Screening crystals that contain zirconium by mean nearest-neighbour distance

Which of 15 crystals that contain zirconium has a mean nearest-neighbour distance of 2.60 Å, within 0.02 Å? The mean nearest-neighbour distance is calculated for one candidate at a time with SevenNet-l3i5 in SevenNet.

The mean atomic mass of each candidate is already known:

```
candidate    structure  mean atomic mass (u)
ZrRuN2            R-3m                    55
KLaZr2O6        P4/mmm                    46
ZrWN2           P4/mmm                    76
ZrH           P4_2/mmc                    46
Ba2ZrPbO6       P4/mmm                    67
Zr2SiGeO8         Pmmm                    34
Zr2GaFe3      P6_3/mmc                    70
ZrHf2NbO8         C2/m                    56
Sr2ZrO4         I4/mmm                    47
ZrTiSiGe            Pm                    60
ZrAl2PbO6         Imm2                    45
Ba3Zr2HfO9        Cmmm                    61
ScZr3HfAlN2       P3m1                    69
BaSrZrSnO6       F-43m                    53
ZrTiS4           P-4m2                    45
```

In crystals that contain zirconium, mean atomic mass and mean nearest-neighbour distance mostly rise together, according to earlier results. So a higher mean atomic mass points to a larger mean nearest-neighbour distance. This guides the choice. ZrTiS4 goes first and gives 2.51 Å. That is too low. The next candidate has a higher mean atomic mass. It is BaSrZrSnO6, at 53 u, and it gives 2.26 Å. Against the rule of thumb, BaSrZrSnO6 moved the result further from the target. The mean atomic mass alone does not settle it. The search continues. Since the value is too low, Zr2GaFe3 is tried next, having a higher mean atomic mass of 70 u. It yields 2.61 Å. This crystal meets the target of 2.60 Å. The search stops here.